PBEsol+D3(BJ) calculations in SIESTA 5.4.2, one candidate at a time, are used to find which of 10 films with (010) faces reaches an ionisation energy of 7.58 eV within 0.10 eV. The calculations use structures previously relaxed with PBEsol.

Each candidate's band gap, taken from earlier calculations, is listed in the table.

```
candidate        crystal structure    film  band gap (eV)
ZnCd3Se4(010)                   Cm  10.5 Å            1.7
Na3AlGeSe(010)                Ima2   6.9 Å            0.7
Mg3ZnO4(010)                  C2/m   4.5 Å            0.7
Si2N2O(010)                 Cmc2_1   8.3 Å            3.0
Al2B2SbAs3(010)                 Cm   3.7 Å            1.3
GaIn3N4(010)                    Cm   8.6 Å            0.6
Cd2SeS(010)                 Pmc2_1  21.9 Å            1.1
SiGeO4(010)                   Cmmm   9.2 Å            2.0
Ga4InSb4P(010)                  Cm   8.6 Å            0.8
In2Ag3BiO6(010)               C2/m   5.1 Å            1.2
```

For films with (010) faces, earlier results link a larger band gap mostly to a higher ionisation energy. This guides the selection.

We start with Na3AlGeSe(010), whose ionisation energy comes out as 2.24 eV.

The value is too low. SiGeO4(010), with a larger band gap (2.0 eV), gives 7.55 eV.

This crystal meets the target of 7.58 eV, ending the search after two runs.